We look for the strain along the line at right angles to a shortest lattice vector under uniaxial stress that brings the band gap of MoS2 (single layer) to 2.452 eV, with a tolerance of 0.008 eV. Each run uses HSE06@PBE in GPAW 26.7.0. A separate PBEsol relaxation fixed the crystal structures before this step. For this task, you pick your runs from -1.6, -0.8, 0, +0.8 and +1.6 % and from nothing else.

You start at 0 % and obtain 2.387 eV.

Too low, and with only one point you cannot tell the direction. The next run, at +1.6 %, gives 2.304 eV.

A linear estimate from the last two runs points to about −1.25 %. You take the closest setting, −1.6 %, and get 2.456 eV.

With this result the search is complete.

For reference, the table below repeats each run from this section in the order in which it was performed.

```
strain (%)  band gap (eV)
0                   2.387
1.6                 2.304
−1.6                2.456
```